The task in this entry is to find the share of Ga replaced by In at which the lattice parameter c of AlGa5N6 (P31m) comes to 5.530 Å, with a tolerance of 0.020 Å. I use PBEsol in Quantum ESPRESSO 7.5. I can only run calculations at the following settings: 0, 20, 60, 80 and 100 %.

The run at 60 % comes first and gives 5.397 Å. That is too low, and one run does not show which way to go, so I make a second run at 80 %. It gives 5.483 Å. From the last two runs, a straight line points to about 91 %. At 100 %, the nearest available setting, the result is 5.597 Å. I end the search without a match. Between 80 % and 100 %, two neighbouring settings, the result passes 5.530 Å, yet both fall outside the tolerance. Of the two, 80 % comes closest with 5.483 Å. Interpolating linearly, I place the target at about 88 %.